Tuning the band gap of Mo2TeSe2S (P2_1/m) by biaxial strain in the (001) plane

For Mo2TeSe2S (P2_1/m), the biaxial strain in the (001) plane is adjusted until the calculated band gap lies within 0.020 eV of 0.711 eV. All runs use PBE+D3(BJ) in VASP. Runs can be performed at -1.2, 0, +1.2 and +2.4 %, and at no other setting.

A first calculation at 0 % returns 0.768 eV. The value is above the target. To find which way the setting must move, a second run is made at -1.2 %, which gives 0.847 eV. A straight line through the two most recent runs puts the target at roughly +0.9 %. The next run uses +1.2 %, the closest possible setting, and yields 0.678 eV. Settings 0 % and +1.2 % are adjacent, and the target 0.711 eV falls between their results. Neither lies within the tolerance. Closest setting: +1.2 %, with 0.678 eV. Estimated setting for the target, by linear interpolation: about +0.8 %.